### Finding a crystal with a wanted volume per atom among crystals of space group P4/nmm

Which of 9 crystals of space group P4/nmm has a volume per atom of 28.54 Å³, within 0.70 Å³? We compute the volume per atom one candidate at a time with PBE in the unnamed plane-wave code.

Listed below is the mean atomic mass of each candidate, already known:

| candidate | mean atomic mass (u) |
|---|---|
| BeTe | 68 |
| Mn | 55 |
| CsBr2 | 98 |
| Os2Bi | 196 |
| La2SiF | 81 |
| Cd2Se | 101 |
| P | 31 |
| AlO | 21 |
| BeSe3 | 61 |

For crystals of space group P4/nmm, earlier results mostly pair a higher mean atomic mass with a larger volume per atom, and this guides the search. The search begins with CsBr2, at 41.66 Å³. Above the target, hence P next, whose mean atomic mass of 31 u is lower. Result: 18.61 Å³. From a straight line through the last two points, the mean atomic mass should be near 60 u. We choose BeSe3, with 61 u, and obtain 28.66 Å³. BeSe3 reaches 28.66 Å³, which meets the target.